The question here is which of 11 crystals that contain boron has an effective hole mass of 0.657 mₑ, within 0.020 mₑ. We calculate the effective hole mass one candidate at a time, with LAK in VASP. Each candidate's band gap is known from previous calculations and is listed below.

```
candidate           band gap (eV)
Ga2InB2As5 (I-4m2)           0.64
AlBSbP (P3m1)                1.18
In2BP3 (I-4m2)               0.86
AlIn3B2N6 (Cm)               1.12
InBN2 (P-4m2)                1.26
In3BN4 (P3m1)                0.51
Ga2BP3 (I-4m2)               1.28
GaBSbP (P3m1)                1.10
Al2GaB3N6 (P31m)             4.93
B3AsO6 (C2)                  5.15
AlBN2 (P3m1)                 5.37
```

Previous results for crystals that contain boron show effective hole mass mostly increasing with band gap, so the candidates are chosen with that in mind.

1. We start with Ga2InB2As5, which gives 0.150 mₑ.
2. Below target. Going to a larger band gap, we calculate Ga2BP3 (1.28 eV) and get 0.266 mₑ.
3. The result is below the target. Next is Al2GaB3N6, whose band gap is larger at 4.93 eV, and it comes out at 0.805 mₑ.

This is where the search stops. Judging by the results and the guiding rule, a matching crystal would have a band gap somewhere between 1.28 eV and 4.93 eV. Among the candidates not yet tried, none lies there. The closest result so far is 0.805 mₑ, for Al2GaB3N6.